# Search for the biaxial strain in the (001) plane that gives Si (Ia-3) the wanted in-plane stress

The aim is to find the biaxial strain in the (001) plane at which Si (Ia-3) has an in-plane stress of −0.9 GPa (within 0.2 GPa), using EDIP calculations carried out with LAMMPS 22 Jul 2025. Runs are restricted to -2, -1, +1 and +2 %.

The first run, at +1 %, gives 0.5 GPa. So far the result is too high, and more stretching needs more tensile stress. The search therefore moves to −1 %, where the value is −0.6 GPa. Joining the last two runs by a straight line gives an estimate of about −1.5 %, and the closest setting that can be used, −2 %, gives −1.4 GPa. Although −0.9 GPa falls between the results for the neighbouring settings −2 % and −1 %, neither comes within the tolerance. Of the two, −1 % is closer, giving −0.6 GPa. Interpolating linearly between them places the target at about −1.4 %.